Pressure required for a target minimum direct gap in NaYAsBr (R3m)

Calculations with LDA, carried out in the unnamed plane-wave code, were used to determine the pressure at which the minimum direct gap of NaYAsBr (R3m) equals 1.68 eV within 0.02 eV. The search is restricted to the computed settings, namely 0, 2, 4, 6 and 8 GPa.

The first run, at 4 GPa, gives 1.83 eV. As the result exceeds the target and its dependence is not yet known, a further run is made at 6 GPa. It gives 1.74 eV. A straight line through the last two runs reaches the target at about 7.3 GPa. The nearest available setting is 8 GPa, which gives 1.67 eV. The result is close enough to 1.68 eV, so no further runs are needed. The search took three runs.